Among 10 crystals of space group R-3m that contain oxygen, one with a band gap of 5.888 eV, within 0.200 eV, is sought. Candidates are calculated one at a time with G0W0@PBE in VASP. Before these calculations, all structures had been relaxed with PBE.

The table lists the known mean atomic mass of every candidate.

```
candidate	mean atomic mass (u)
LiSbO2	40.17
NaAlO2	20.49
CuRhO2	49.61
K2Sn2O3	51.94
KScO2	29.01
ZnSnO2	54.02
Rb2Sn2O3	65.19
Na2Sn2O3	47.34
CuScO2	35.12
AlAuO2	63.99
```

For crystals of space group R-3m that contain oxygen, earlier results link a higher mean atomic mass to lower values of band gap in most cases, which guides the choice of candidate.

1. Calculated first, Rb2Sn2O3 gives 1.958 eV.
2. Too low. Moving to a lower mean atomic mass, the next candidate is LiSbO2 (40.17 u), which yields 1.087 eV.
3. LiSbO2 does not follow the rule of thumb: its result is further from the target. Other factors besides the mean atomic mass play a part, and the search continues. As the value fell short of the target, the next candidate was KScO2, whose mean atomic mass was lower at 29.01 u. The result was 5.835 eV.

The search therefore ends here with the crystal sought.